This search concerns AlB5N6 (R32): which biaxial strain in the (0001) plane gives a band gap of 4.391 eV, within 0.010 eV? Each run is an LAK calculation in VASP 6.6.1. These calculations start from structures that had already been relaxed with PBE+D3(BJ). Only the settings -2, -1, 0, +1 and +2 % are available, so the search is limited to these values.

The first run, at +1 %, gives 4.461 eV.

Too high so far. To learn which way to move, we add a run at 0 %, which gives 4.539 eV.

A straight line through the last two runs reaches the target at about +1.9 %. The nearest available setting is +2 %, which gives 4.384 eV.

The result matches the target within the tolerance, so we stop here.